### Screening crystals of two elements for a chosen value of quasiparticle mass enhancement

Which of the 8 crystals of two elements has a quasiparticle mass enhancement of 1.074, within 0.020? We calculate the quasiparticle mass enhancement of one candidate after another with PBEsol+DMFT in w2dynamics. Before these calculations, the structures were relaxed with r2SCAN+D3(BJ), which is not the method used for the values themselves. The calculations assume a paramagnet at 600 K.

For reference, the table lists the maximum lasting d-shell moment of each candidate, taken from earlier calculations.

| candidate | structure | max. lasting moment of a d shell (μB) |
|---|---|---|
| NbS2 | Cmcm | 0.3 |
| NiS2 | P6_3mc | 0.1 |
| NbO2 | Cm | 0.2 |
| NbTe2 | Pa-3 | 1.3 |
| PdSe2 | Pnnm | 0.1 |
| VSe2 | CdI2 type | 0.6 |
| RuS4 | C2/c | 0.1 |
| TiSe2 | Pa-3 | 0.2 |

Within crystals of two elements, those with a larger maximum lasting d-shell moment have in earlier results mostly shown a larger quasiparticle mass enhancement, so the maximum lasting d-shell moment serves as a guide when choosing among the candidates.

For the first candidate, TiSe2, the calculation gives 1.242.

The result is too high, so we pick NiS2, which has a smaller maximum lasting d-shell moment of 0.1 μB. Its calculation gives 1.088.

This is the crystal we were looking for, so the search ends here after two runs.